At which share of Hf replaced by Ta does the Grüneisen parameter of HfB2 (P6/mmm) reach 1.804, within 0.030? We answer this with PBEsol calculations in VASP. The settings available for the runs are 0, 25, 50, 75 and 100 %, and no others.

We start at 0 % and get 1.379. The value from the first run, made at the extreme setting, is too low. With only one direction left, we take 25 % next. The result is 1.495. A linear estimate based on the last two runs gives 92 %. Next is 100 %, the closest available setting, with a result of 1.981. Following a straight line through the two latest results, the target should lie near 73 %. The run at 75 %, the nearest setting, gives 1.823. The result matches the target within the tolerance, so we stop here.

All runs so far are collected in the following table, in chronological order.

<table>
<tr><th>share replaced (%)</th><th>Grüneisen parameter at 300 K</th></tr>
<tr><td>0</td><td>1.379</td></tr>
<tr><td>25</td><td>1.495</td></tr>
<tr><td>100</td><td>1.981</td></tr>
<tr><td>75</td><td>1.823</td></tr>
</table>